## Finding the biaxial strain in the (001) plane that gives Nb2AsP (Imm2) the wanted Fermi velocity

The goal is a Fermi velocity of 3.26 ×10⁵ m/s for Nb2AsP (Imm2), within 0.01 ×10⁵ m/s. We vary the biaxial strain in the (001) plane and calculate each setting with PBEsol in VASP 6.6.1. All structures come from a prior relaxation with PBE. The workflow accepts only -0.5, 0, +0.5 and +1 % as settings, so the answer has to come from this list.

We begin with 0 %, which gives 3.30 ×10⁵ m/s. The value is too high. With only one run we cannot tell the direction, so a second run at -0.5 % follows and gives 3.33 ×10⁵ m/s.

A straight line through the last two runs reaches the target at about +0.67 %. The nearest available setting is +0.5 %, which gives 3.26 ×10⁵ m/s. That is close enough to the target of 3.26 ×10⁵ m/s, and the search ends.